## Search over biaxial strain in its plane for a target mean nearest-neighbour distance of WMoSe4 (single layer)

Task: find the biaxial strain in its plane at which WMoSe4 (single layer) has a mean nearest-neighbour distance of 2.558 Å ± 0.002 Å, using SevenNet-0 in SevenNet 0.13.0. Only 0, +1.5, +3 and +4.5 % are available as settings for the runs.

A first calculation at +4.5 % yields 2.581 Å. The current result is too high. Because stretching a crystal usually moves its atoms apart, the step goes to +3 %. It gives 2.571 Å. From a straight line through the last two points, the target lies at about +1.0 %. At +1.5 %, the nearest available setting, the run gives 2.559 Å. The result is close enough to 2.558 Å, and the search ends here.